## ZrHfO4 (R-3m): setting the lattice parameter a by changing the pressure

This search looks for the pressure at which the lattice parameter a of ZrHfO4 (R-3m) comes to 3.5665 Å, within 0.0010 Å. Each run uses r2SCAN in VASP. Only the values 0, 1.5, 3, 4.5 and 6 GPa can be sampled in the calculations.

The starting point is 0 GPa. It gives 3.5801 Å. The last value was too high. It is known that pressure usually shortens the lattice parameters. This points to 3 GPa as the next setting. The run gave 3.5670 Å. The value is within the tolerance. No further runs are needed. The search took two runs.